Finding a crystal with a given shear modulus among crystals that contain carbon

The question here is which of 11 crystals that contain carbon has a shear modulus of 82.57 GPa, to within 5.00 GPa. We calculate the shear modulus for one candidate at a time with SevenNet-l3i5 in SevenNet.

From previous calculations, the formation energy of each candidate is as follows.

```json
[
  {"candidate": "ReMoC2S2", "structure": "P2/m", "formation energy (eV/atom)": 0.455},
  {"candidate": "Ta2NbC3", "structure": "C2/m", "formation energy (eV/atom)": -0.598},
  {"candidate": "Hf2VC3", "structure": "P-3m1", "formation energy (eV/atom)": -0.771},
  {"candidate": "Al4CN2O", "structure": "I-42m", "formation energy (eV/atom)": -1.350},
  {"candidate": "ZrNbC", "structure": "R3m", "formation energy (eV/atom)": -0.558},
  {"candidate": "ZrSiC2", "structure": "P6_3mc", "formation energy (eV/atom)": 0.078},
  {"candidate": "TiNb2CN2", "structure": "P3m1", "formation energy (eV/atom)": -1.023},
  {"candidate": "Hf8Al4CN3", "structure": "P-3m1", "formation energy (eV/atom)": -1.020},
  {"candidate": "Hf3Nb3Al2C4", "structure": "P3m1", "formation energy (eV/atom)": -0.706},
  {"candidate": "NbSiC2", "structure": "R3m", "formation energy (eV/atom)": 0.055},
  {"candidate": "Si2GeSnC2", "structure": "P3m1", "formation energy (eV/atom)": 0.348}
]
```

Among crystals that contain carbon, a higher formation energy has mostly gone with a lower shear modulus in earlier results. We use this to choose the next candidate.

1. The first candidate is ZrSiC2, and its shear modulus comes out as 44.71 GPa.
2. This is below the target, so we move to a crystal with a lower formation energy, namely ZrNbC (-0.558 eV/atom), which gives 52.15 GPa.
3. Too low, then, so we look for a lower formation energy and pick Hf8Al4CN3 (-1.020 eV/atom). The result is 62.48 GPa.
4. The value falls short of the target, which points to a lower formation energy. The next candidate is Al4CN2O, with -1.350 eV/atom, giving 87.12 GPa.

The result meets the target of 82.57 GPa, so this is the crystal we wanted.